### Tuning the longitudinal speed of sound of CdTe (zinc blende) by share of Cd replaced by Mg

The target is a longitudinal speed of sound of 3.53 km/s for CdTe (zinc blende), with a tolerance of 0.03 km/s. We vary the share of Cd replaced by Mg and compute each setting with PBEsol in VASP. We restrict the calculations to the settings 0, 25, 50, 75 and 100 %, since the setup admits no others.

Starting at 0 %, we find 3.21 km/s. The value from the first run is too low. That run used an extreme setting, so the search moves to the one side left open and tries 25 %. The result is 3.29 km/s.

A linear estimate from the last two runs places the target near 100 %. We run at 100 %, the closest setting available, and obtain 3.71 km/s. From a linear estimate through the last two points, the target lies at about 68 %. At the nearest setting, 75 %, we find 3.53 km/s. The result meets the target of 3.53 km/s within the tolerance, so the search stops here.